The aim is to find, among 12 crystals that contain palladium, one with a formation energy of -0.1996 eV/atom (tolerance 0.0200 eV/atom). Candidates are calculated one by one using PBEsol in Quantum ESPRESSO.

Previous calculations supply the volume per atom of each candidate, shown in the table that follows.

| candidate | structure | volume per atom (Å³) |
|---|---|---|
| Pd3Sn | Cu3Au type | 15.7 |
| Fe2Ni2PdPt3 | Pmmm | 13.1 |
| PdRuSn8 | I-4c2 | 22.9 |
| Ti4Pd7Ge6 | Im-3m | 15.4 |
| MnPd | CsCl type | 14.5 |
| MnFe4Pd2Pt | Pmmm | 12.8 |
| Pd2B | I4/mcm | 11.5 |
| Cs2Pd3S4 | Fmmm | 25.8 |
| LiHfAlPd | F-43m | 15.4 |
| Cu2PdPtO4 | P2/m | 10.9 |
| Cu2PdSn | F-43m | 14.6 |
| NiPdSe4 | P2/m | 18.2 |

Among crystals that contain palladium, a larger volume per atom has mostly gone with a lower formation energy in earlier results. The search used this as a guide. The first candidate is MnPd, with a formation energy of -0.1051 eV/atom. Too high. Moving to a larger volume per atom, the search takes Pd3Sn, at 15.7 Å³, which returns -0.5470 eV/atom. Draw a straight line through the last two results. It reaches the target near a volume per atom of 14.8 Å³. The closest remaining candidate is Cu2PdSn (14.6 Å³), and it gives -0.1875 eV/atom. This crystal meets the target within the tolerance, and the search finished after three runs.